Ionisation energy of PbI2 (P6_3mc) as a function of number of layers

HSE06@PBE calculations in GPAW 26.7.0 locate the number of layers that gives PbI2 (P6_3mc) an ionisation energy of 6.54 eV, within 0.01 eV. Before these runs, PBE+D3(BJ) relaxes each crystal structure. We can run calculations only at 1, 2, 3 and 4 layers.

Starting at 1 layer, the result is 6.79 eV. The search opens at the extreme end of the range, and the result there is too high. That leaves settings on one side only. We run 2 layers next and obtain 6.67 eV.

The step helps but does not reach the target. The next run, at 4 layers, gives 6.54 eV. This is close enough to 6.54 eV to meet the tolerance, so no further runs follow.

The table below lists every run described above, in the order we made them.

| layers | ionisation energy (eV) |
|---|---|
| 1 | 6.79 |
| 2 | 6.67 |
| 4 | 6.54 |